Tuning the volume per atom of TiTaO4 (P-42_1m) by biaxial strain in the (001) plane

For TiTaO4 (P-42_1m), we look for the biaxial strain in the (001) plane that brings the volume per atom to 11.075 Å³, allowing a tolerance of 0.010 Å³. Each run is a calculation with PBEsol in GPAW 26.7.0. It is worth stating the constraint explicitly: the only settings available for runs are -2.25, -1.5, -0.75 and 0 %.

At 0 %, the starting point, the result is 11.171 Å³. The value so far is too high. Since stretching a crystal usually gives it more volume, the next setting should lie on the side this indicates, and so we take −1.5 %, which gives 10.990 Å³. From a linear estimate based on the last two runs, the target should lie near −0.80 %. The run at −0.75 %, as close as the settings allow, gives 11.080 Å³. With this the target of 11.075 Å³ is reached within the tolerance, and the search ends after three runs.